The pressure at which the volume per atom of KIn2AgSe4 (I-4) equals 28.6 Å³ within 0.4 Å³ is sought. Calculations are carried out with PBE in the unnamed code. Runs are restricted to the settings 0, 2, 4 and 8 GPa.

The initial setting is 0 GPa, for which the calculation gives 32.2 Å³. The value obtained so far is too high. Since pressure lowers the volume per atom, the next run is made with 2 GPa, which gives 28.4 Å³. The target is thereby met within the tolerance, so no further runs are made. The setting at which exactly 28.6 Å³ would be reached is estimated at about 1.89 GPa by interpolating between the runs.